# Screening crystals that contain oxygen for a target band gap

Search among 12 crystals that contain oxygen for a band gap of 2.679 eV, tolerance 0.100 eV. Method: TPSS in VASP 6.6.1, one candidate per run. The input structures had already been relaxed using PBEsol. Candidates and their known mean atomic mass:

| candidate | mean atomic mass (u) |
|---|---|
| ScInO3 (P6_3/mmc) | 42 |
| NaClO3 (P2_1/m) | 21 |
| La2CoO4 (I4/mmm) | 57 |
| Ti2SnPbO6 (Fm-3m) | 52 |
| SrTiO3 (cubic perovskite) | 37 |
| HfWGeSnO8 (Imm2) | 57 |
| In2CdO4 (spinel) | 58 |
| Sc2AlInO6 (P-6m2) | 33 |
| KLiTa2O6 (R32) | 50 |
| Sr2TiO4 (I4/mmm) | 41 |
| FeRuBi2O6 (R3) | 67 |
| CaTi2PbO6 (P4/mmm) | 44 |

In earlier results for crystals that contain oxygen, mean atomic mass and band gap mostly move in opposite directions. A higher mean atomic mass points to a smaller band gap. The next candidate is picked on that basis.

1. The first run is on SrTiO3. It gives 1.964 eV.
2. Below target. Next candidate: Sc2AlInO6, whose mean atomic mass is lower at 33 u. Result: 2.641 eV.

That matches the target of 2.679 eV. This is the crystal sought.